The aim of this part of the work was to locate the strain along [010] under uniaxial stress for which the density of Mg2GeSe2O2 (Cm) equals 3.798 g/cm³ within a tolerance of 0.008 g/cm³. The calculations were carried out with PET-OMAD-S in UPET 0.3.1. Since runs are possible only at -4.5, -3, -1.5 and 0 %, the answer is restricted to these values.

We began at -4.5 %, where the calculation yields 3.861 g/cm³. It is known that stretching a crystal usually lowers its density. As the current result was too high, this pointed to -3 % as the next setting, and the run there gave 3.794 g/cm³. This value lies within the tolerance, so the search was complete after two runs. An interpolation between the calculated points places the exact value of 3.798 g/cm³ at approximately -3.09 %.